At which biaxial strain in the (100) plane does the volume per atom of TiSi (Cmmm) reach 14.20 Å³, within 0.01 Å³? PET-OMAD-S calculations in UPET answer this. Calculations are available only at -0.5, 0, +0.5 and +1 %.

A first calculation at +0.5 % returns 14.14 Å³. The value so far is too low. Since stretching a crystal usually gives it more volume, the next run uses +1 %, which gives 14.20 Å³. This is within the tolerance, so the search ends.